The target is a lattice parameter a of 4.231 Å ± 0.007 Å for ZnTe (wurtzite). The pressure is varied, and each setting is evaluated with SCAN in VASP 6.6.1. Runs can be carried out at 0, 2, 4 and 6 GPa and at no other settings.

At 4 GPa, the first calculation yielded 4.198 Å.

It is known that pressure usually shortens the lattice parameters. Because the current value is too low, 2 GPa was chosen next, and it yielded 4.235 Å.

The target of 4.231 Å is thereby met within the tolerance, and the search was stopped.

If exactly 4.231 Å is required, interpolation between the runs gives a setting of about 2.22 GPa.